We want to find, among 13 crystals that contain gold, a crystal whose formation energy is −0.956 eV/atom, allowing 0.060 eV/atom. The formation energy is calculated for one candidate after another with SevenNet-l3i5 in SevenNet. The following table lists the mean nearest-neighbour distance for each candidate, taken from earlier calculations.

| candidate | structure | mean nearest-neighbour distance (Å) |
|---|---|---|
| In2AuPtGe2 | R-3m | 2.72 |
| Ta6AuPd | Pm-3 | 2.68 |
| AlAuS2 | I-42d | 2.36 |
| CuAu2Sn3 | P-3m1 | 2.75 |
| AuPb4 | Fd-3m | 2.75 |
| Cu2AuSn | F-43m | 2.78 |
| Cr2Au | I4/mmm | 2.54 |
| InAgAu2 | P-6m2 | 2.88 |
| AlAuSb4O12 | P2/m | 2.03 |
| KAuF4 | I4/mcm | 2.10 |
| ZrAuSiAs | P4/nmm | 2.76 |
| CoAuSe4 | P2_1/c | 2.43 |
| Mg2Zn2AgAu | P-6m2 | 2.74 |

In earlier results for crystals that contain gold, the mean nearest-neighbour distance and the formation energy mostly rise together: a larger mean nearest-neighbour distance tends to come with a higher formation energy. This informs which candidate we take.

The search begins with KAuF4, whose formation energy turns out to be −1.828 eV/atom. Too low. The next candidate, Cr2Au, has a larger mean nearest-neighbour distance of 2.54 Å and gives 0.111 eV/atom. The straight line through the two most recent results meets the target at a mean nearest-neighbour distance near 2.30 Å. So AlAuS2 is next, at 2.36 Å, and it gives −0.562 eV/atom. Let us take stock. The results so far, read together with the guiding rule, place the wanted mean nearest-neighbour distance between 2.10 Å and 2.36 Å, with −0.956 eV/atom as the aim. No candidate we have not yet tried falls inside that window, so the search stops here. The nearest we came was −0.562 eV/atom, for AlAuS2.